Finding the thickness of a film with (10-10) faces that gives GaAs (wurtzite) a chosen ionisation energy

For GaAs (wurtzite), we search for the thickness of a film with (10-10) faces that gives an ionisation energy of 4.99 eV, within 0.02 eV, using PBE as implemented in GPAW 26.7.0. We compute this quantity only at 3.5, 7, 10.6 and 14.1 Å.

The search begins at 3.5 Å, which yields 5.30 eV.
Because the first run sits at an extreme setting and its value exceeds the target, every remaining candidate lies on one side. The next run uses 10.6 Å and yields 4.93 eV.
The runs at 3.5 Å and 10.6 Å enclose the target. A run at 7 Å, in between, gives 5.00 eV.
With this value inside the tolerance around the target of 4.99 eV, the search concludes.